Using PBE in Quantum ESPRESSO 7.5, we calculate the band gap of 14 films with (110) faces that contain sulfur one at a time until one comes to 0.7 eV, within 0.1 eV.

The following table summarises what earlier calculations tell us about the mean nearest-neighbour distance of each candidate.

| candidate | crystal structure | film | mean nearest-neighbour distance (Å) |
|---|---|---|---|
| Cd2TeS(110) | – | 9 Å, S at the surface | 2.6149 |
| LaSO(110) | Cmce | 5.4 Å | 2.1660 |
| CdS(110) | zinc blende | 4.2 Å | 2.4808 |
| YPb2BiP2S2(110) | – | 12 Å, Bi at the surface | 2.7884 |
| Cd5Te3S2(110) | – | 12 Å, S at the surface | 2.6836 |
| Si5Te2S8(110) | – | 10 Å, Te at the surface | 2.1686 |
| BaS(110) | rock salt | 13.7 Å | 3.0900 |
| Hg3Te2S(110) | – | 14 Å, S at the surface | 2.7170 |
| SnPb2S3(110) | I4/mmm | 11.9 Å | 2.6942 |
| AgPS3(110) | C2/m | 22.6 Å | 2.1515 |
| CaSO4(110) | F-43m | 6.0 Å | 1.6078 |
| Pb6SeS5(110) | P2/m | 3.7 Å | 2.6526 |
| Si5Se2S8(110) | – | 10 Å, Se at the surface | 2.1326 |
| Si5S8O2(110) | – | 10 Å, O at the surface | 1.9812 |

Among films with (110) faces that contain sulfur, a larger mean nearest-neighbour distance has mostly gone together with a smaller band gap in earlier results. This helps us decide which candidate to try. The first candidate is Si5Te2S8(110), and its band gap comes out as 1.6 eV. That is too high, so next comes a crystal with a larger mean nearest-neighbour distance: CdS(110), whose mean nearest-neighbour distance is 2.4808 Å. It gives 2.1 eV. CdS(110) takes us further from the target, which the rule of thumb does not predict. The mean nearest-neighbour distance alone does not decide the outcome, so the search goes on. To bring the result down, we choose YPb2BiP2S2(110), whose mean nearest-neighbour distance is larger at 2.7884 Å. The calculation gives 0.0 eV. Drawing a straight line through the last two points, we expect the target at a mean nearest-neighbour distance of roughly 2.6859 Å. Cd5Te3S2(110), with 2.6836 Å, is nearest among those left. Its result is 0.8 eV. This is the crystal we were looking for, and the search ends here.